Candidates for a given electron affinity among films that contain oxygen

It is to be found which of 12 films that contain oxygen reaches an electron affinity of 1.341 eV to within 0.100 eV. For this, PBE calculations in SIESTA 5.4.2 are run on one candidate at a time.

For each candidate, the band gap has been determined in earlier calculations. These values are collected in the table below.

```json
[
  {"candidate": "ZnBeO2(110)", "crystal structure": "I-42d", "film": "7.6 Å", "band gap (eV)": 2.749},
  {"candidate": "NbVO5(100)", "crystal structure": "Pmn2_1", "film": "9.3 Å", "band gap (eV)": 1.665},
  {"candidate": "SrTiO3(100)", "crystal structure": "I4/mcm", "film": "8.3 Å", "band gap (eV)": 2.367},
  {"candidate": "LaNbO4(001)", "crystal structure": "I4_1/a", "film": "5.9 Å", "band gap (eV)": 4.104},
  {"candidate": "HfO2(010)", "crystal structure": "P2_1/c", "film": "10.4 Å", "band gap (eV)": 2.148},
  {"candidate": "Ge2N2O(110)", "crystal structure": "Imm2", "film": "8.8 Å", "band gap (eV)": 1.676},
  {"candidate": "HfTiO4(001)", "crystal structure": "P2/c", "film": "10.2 Å", "band gap (eV)": 2.156},
  {"candidate": "Mg2ZnO3(001)", "crystal structure": "Immm", "film": "4.5 Å", "band gap (eV)": 0.381},
  {"candidate": "MgO(001)", "crystal structure": "rock salt", "film": "8.5 Å", "band gap (eV)": 3.717},
  {"candidate": "VMnO4(001)", "crystal structure": "P2_1/c", "film": "7.3 Å", "band gap (eV)": 0.235},
  {"candidate": "CsNa2BO3(100)", "crystal structure": "Pmmn", "film": "14.7 Å", "band gap (eV)": 2.112},
  {"candidate": "Ta2O5(010)", "crystal structure": "Cmmm", "film": "13.0 Å", "band gap (eV)": 0.875}
]
```

The selection is guided by a trend seen in earlier results for films that contain oxygen: where the band gap is larger, the electron affinity is mostly smaller. A first calculation was made for Ta2O5(010), giving 4.450 eV. The last result lies above the target, which points to a crystal with a larger band gap. MgO(001), at 3.717 eV, produces 1.362 eV. This is the crystal that was looked for, and no further candidates are examined. In total, two runs were required.